At which thickness of a film with (110) faces does the mean nearest-neighbour distance of MgHgTe2 (I-42d) come to 2.7630 Å, within 0.0006 Å? This is determined with r2SCAN+D3(BJ) in the unnamed code. Runs exist for 6.8, 9.1, 11.4 and 13.7 Å and for no other setting.

The first run, at 9.1 Å, gives 2.7544 Å. This is too low, and one run does not show which way to go, so a second run is made at 11.4 Å. It gives 2.7612 Å. The result moved toward the target without reaching it, so we continue to 13.7 Å, which gives 2.7634 Å. This meets the target within tolerance, which ends the search.